### The mean nearest-neighbour distance of RuGe (CsCl type) as a function of strain along [001] under uniaxial stress: work so far

We want to find the strain along [001] under uniaxial stress at which the mean nearest-neighbour distance of RuGe (CsCl type) comes to 2.636 Å, to within 0.001 Å, using PBE calculations in CP2K 2026.2. We can run the calculation at -2.4, -1.2, 0, +1.2 and +2.4 %, but not at settings between these values.

Our first calculation was done at 0 %. It gives 2.642 Å. Our current value was too high. Physics helps here: stretching a crystal usually moves its atoms apart. That fixes the side of the next setting, -1.2 %, and the run there gave 2.636 Å. The value is within the tolerance, and we stopped the search at this point, after two runs in total.